Which of 12 crystals that contain aluminium has a formation energy of −0.93 eV/atom, within 0.10 eV/atom? To answer this, candidates are calculated one after another with MACE-MPA-0+D3(BJ) in MACE. The volume per atom of each candidate is known from earlier calculations and is listed in the table below.

| candidate | structure | volume per atom (Å³) |
|---|---|---|
| AlGaInSb3 | Cm | 30.655 |
| Sc3AlN4 | Cmmm | 10.514 |
| Sc4Al2GaInO12 | R3 | 10.696 |
| Al4SbAsP2 | P-42m | 22.590 |
| HfTiAl4O10 | Amm2 | 10.671 |
| YSc2Al2N5 | R3m | 10.641 |
| AlGa2InSbP3 | Pm | 23.355 |
| Al4SbAsP2 | R3m | 22.539 |
| AlGaIn2AsP3 | Pm | 23.568 |
| AlGaS3 | R32 | 17.641 |
| CaZrAl2O6 | I-42m | 9.860 |
| AlInAs2 | R3m | 25.454 |

The next candidate was chosen using a trend from earlier results for crystals that contain aluminium: a larger volume per atom mostly goes with a higher formation energy.

1. We start with YSc2Al2N5, which gives a formation energy of −1.64 eV/atom.
2. This is too low, so a crystal with a larger volume per atom is next: AlGaS3, whose volume per atom is 17.641 Å³. It gives −0.89 eV/atom.

This is within the tolerance, and the search ended after two runs with this crystal.